The biaxial strain in the (0001) plane at which AlGa7N8 (P3m1) reaches a given minimum direct gap

For AlGa7N8 (P3m1), which biaxial strain in the (0001) plane gives a minimum direct gap of 2.22 eV, within 0.01 eV? Each run is a PBEsol+D3(BJ) calculation in GPAW. Structures: relaxed first with PBEsol, a separate method. The calculations can be done at -2, -1, 0, +1 and +2 % and at no other setting.

A first calculation at 0 % yields 2.17 eV. A second run is needed to find the direction, since the value is too low. At -2 % it gives 2.22 eV. The target was 2.22 eV. This result is within the tolerance, so the search ends.